At which pressure does WSnO5 (I4mm) have a density of 5.6 g/cm³, within 0.1 g/cm³? To be answered by PBEsol calculations in the unnamed code. Runs are available only at 0, 5, 10, 15 and 20 GPa.

At 0 GPa: 4.9 g/cm³. The result is too low, and pressure raises the density. That points to 5 GPa, which was run next and gives 5.1 g/cm³. Right direction, not far enough. Next at 15 GPa: 5.7 g/cm³. The result is close enough to 5.6 g/cm³. Search ends. For reference: 5.6 g/cm³ exactly at about 13.33 GPa (interpolated).